Calculations with PBEsol in the unnamed code are made, candidate by candidate, to find which of 10 crystals of the Cu3Au type that contain palladium reaches a longitudinal speed of sound of 5.11 km/s within 0.09 km/s.

Each candidate is listed below with its known mean atomic mass.

| candidate | mean atomic mass (u) |
|---|---|
| NiPd3 | 94 |
| InPd3 | 109 |
| PdPt3 | 173 |
| Au3Pd | 174 |
| MnPd3 | 94 |
| PdIr3 | 171 |
| FePd3 | 94 |
| Ni3Pd | 71 |
| Cd3Pd | 111 |
| PdRu3 | 102 |

For crystals of the Cu3Au type that contain palladium, earlier results indicate that the longitudinal speed of sound is mostly lower where the mean atomic mass is higher. Candidates are chosen accordingly.

For InPd3, the first candidate, a longitudinal speed of sound of 4.54 km/s is obtained. As the last value lies below the target, NiPd3, with a lower mean atomic mass of 94 u, follows. It yields 5.09 km/s. The crystal sought is thereby found, and no further candidates are examined.